## Dependence of the Fermi velocity of Rh (hcp) on strain along [11-20] under uniaxial stress

The aim is to find the strain along [11-20] under uniaxial stress at which the Fermi velocity of Rh (hcp) reaches 3.516 ×10⁵ m/s, within 0.008 ×10⁵ m/s. This is determined by calculations with PBE in VASP. Only the settings 0, +0.8, +1.6 and +2.4 % can be used for the runs.

The first setting tested was 0 %, giving 3.670 ×10⁵ m/s. The first run was made at the extreme end of the available settings, and its result was too high. Only settings on one side therefore remain, and +0.8 % was taken next. It gave 3.627 ×10⁵ m/s. A straight line through the last two runs reaches the target at about +2.87 %. The nearest available setting, +2.4 %, gave 3.514 ×10⁵ m/s. With this result inside the tolerance, the search was concluded after three runs.